Which of these 12 crystals that contain aluminium has a maximum zone-centre phonon frequency without LO shift of 840.43 cm⁻¹, within 20.00 cm⁻¹? We find out by calculating maximum zone-centre phonon frequency without LO shift for one candidate after another with PET-OMat-S+D3(BJ) in UPET. For each candidate, the mean nearest-neighbour distance is already known from earlier calculations, as shown in the table.

```
candidate          mean nearest-neighbour distance (Å)
Sc3Al2N5 (Immm)                                 2.1010
LiAlBr4 (P-4m2)                                 2.4827
Al4SeS3 (P3m1)                                  2.3481
AlAsN2 (P3m1)                                   1.9161
Al2GaSbP2 (P3m1)                                2.4042
Al6SbAs3P2 (Cm)                                 2.4200
Al2Ga2BP5 (R3m)                                 2.2344
AlB5PN5 (Cm)                                    1.5210
AlGa4In2P7 (Imm2)                               2.4011
AlIn4Sb3As2 (R3m)                               2.6763
GdScAlN3 (Imm2)                                 2.1521
ScAl5N6 (C2/m)                                  1.9967
```

For crystals that contain aluminium, a larger mean nearest-neighbour distance has mostly gone with a lower maximum zone-centre phonon frequency without LO shift in earlier results, so that's a useful guide here. First up is AlIn4Sb3As2: 313.63 cm⁻¹. Too low. Next is GdScAlN3, whose mean nearest-neighbour distance is smaller at 2.1521 Å, and it gives 623.51 cm⁻¹. A straight line through the last two results puts the target at a mean nearest-neighbour distance of about 1.7852 Å. The closest remaining candidate is AlAsN2, at 1.9161 Å, and it gives 838.83 cm⁻¹. This crystal fits, and the search ends after three runs.